The target here is a maximum zone-centre phonon frequency without LO shift of 413 cm⁻¹ for BaLiF3 (cubic perovskite), accepted within 1 cm⁻¹. Runs at different values of the strain along [001] under uniaxial stress are calculated with PBEsol in VASP 6.6.1 until one meets it. Only the settings 0, +1, +2 and +3 % can be computed.

At 0 %, the first calculation gives 397 cm⁻¹.
The first run used the setting at one end of the available range, and its result was too low. Only settings on one side of it remain, so the next run uses +2 %, which gives 408 cm⁻¹.
From the last two runs, a linear estimate puts the target at about +2.9 %. The run is made at +3 %, the nearest available setting, and gives 413 cm⁻¹.
With this result inside the tolerance, the workflow stops, having used three runs in total.